**Tuning the lattice parameter a of CsScTl2F6 (I4/m) by adjusting the pressure**

Our target is a lattice parameter a of 6.34 Å for CsScTl2F6 (I4/m), within 0.02 Å, and the setting to vary is the pressure. Each run is an r2SCAN calculation in VASP. The calculations can only be run at a fixed set of settings, however: 0, 2, 4 and 8 GPa.

Starting at 0 GPa, we obtain 6.46 Å.

Because pressure usually shortens the lattice parameters, a value that is too high points towards 2 GPa. Running that setting yields 6.33 Å.

The result is within the tolerance, so the search finishes after two runs.